## Crystals of the Cu3Au type screened by elastic constant C44

One candidate at a time, PBEsol calculations in GPAW give the elastic constant C44 of 10 crystals of the Cu3Au type until one reaches 25 GPa, within 3 GPa.

Earlier calculations give the mean nearest-neighbour distance of each candidate:

| candidate | mean nearest-neighbour distance (Å) |
|---|---|
| Cu3Ge | 2.5936 |
| YPb3 | 3.3920 |
| ScPd3 | 2.7899 |
| LaGe3 | 3.0955 |
| LaPd3 | 2.9396 |
| Li3Cu | 2.7685 |
| AlNi3 | 2.4914 |
| Al3Ir | 2.7210 |
| YPd3 | 2.8708 |
| CaPb3 | 3.4350 |

In earlier results on crystals of the Cu3Au type, mean nearest-neighbour distances and elastic constants C44 mostly move in opposite directions: a larger mean nearest-neighbour distance, a lower elastic constant C44. That guides the choice. To begin, YPd3 was calculated. It gives 80 GPa. The last result is above the target, so the search moves to a larger mean nearest-neighbour distance. CaPb3, with 3.4350 Å, gives 24 GPa. This is the crystal that was looked for.